**Targeting a specified volume per atom in Be2Si (Fm-3m) through control of biaxial strain in the plane normal to [001]**

Calculations with PBE, performed in the unnamed code, are used to determine the biaxial strain in the plane normal to [001] at which the volume per atom of Be2Si (Fm-3m) equals 12.02 Å³ to within 0.02 Å³. Within this study, a crystal can be evaluated at -2.11, -0.83, 0, +0.87 and +0.93 % only.

At +0.93 %, the initial calculation yields 12.38 Å³. The result up to this point is too high. Given that stretching a crystal usually gives it more volume, the setting 0 % is examined next. It gives 12.29 Å³.

The last two results, joined by a straight line, point to about −2.790 %. Calculation at the nearest available setting, −2.11 %, returns 12.03 Å³. With this result inside the tolerance, the search is complete after three runs.